## A target electron affinity among films that contain lead

We search 9 films that contain lead for one with an electron affinity of 3.31 eV, within 0.03 eV. One candidate at a time is calculated with HSE06 in VASP. The structures used here are not relaxed with the same method. They were relaxed earlier with PBEsol. From earlier calculations, the band gap of every candidate is already known:

```
candidate          crystal structure                     film  band gap (eV)
PbCl2(110)                  fluorite                    9.8 Å            4.5
Ge2Pb3Te5(11-20)                   –  11 Å, Ge at the surface            0.4
SnPbTe2(11-20)                  R-3m                    9.0 Å            1.1
SnPbSeS(11-20)                   R3m                   12.6 Å            1.6
Ba2PbSe3(001)                      –   9 Å, Ba at the surface            1.8
PbTe(001)                  rock salt                   19.3 Å            1.4
SnPb4TeSe4(11-20)                R3m                    4.3 Å            1.9
Pb2TeSe(11-20)                  R-3m                    4.4 Å            1.9
Pb3SeS2(11-20)                 P-3m1                    8.4 Å            1.8
```

Among films that contain lead, a larger band gap mostly goes with a smaller electron affinity, as earlier results show. We use this to choose among the candidates.

The first candidate is Pb3SeS2(11-20). Its electron affinity comes out as 3.17 eV. The value is short of the target, so a crystal with a smaller band gap comes next. For SnPbSeS(11-20), with 1.6 eV, the result is 3.32 eV. The value is within the tolerance. This crystal is therefore the one sought, and the search ends after two runs.